Target: a volume per atom of 8.06 Å³ for AlN (rock salt), with a tolerance of 0.03 Å³. The setting to vary is the biaxial strain in the (110) plane, and the calculations use CHGNet 0.3.0 in the chgnet package. Only the settings -4.5, -3, -1.5 and 0 % are available, so the search is limited to these values.

First setting: 0 %. Result: 8.40 Å³. The current value is too high. From physics, stretching a crystal usually gives it more volume. That points us to -3 %, and the run gives 8.04 Å³. This meets the target of 8.06 Å³ within the tolerance. The search is complete. If exactly 8.06 Å³ were needed, interpolation between the runs points to about -2.83 %.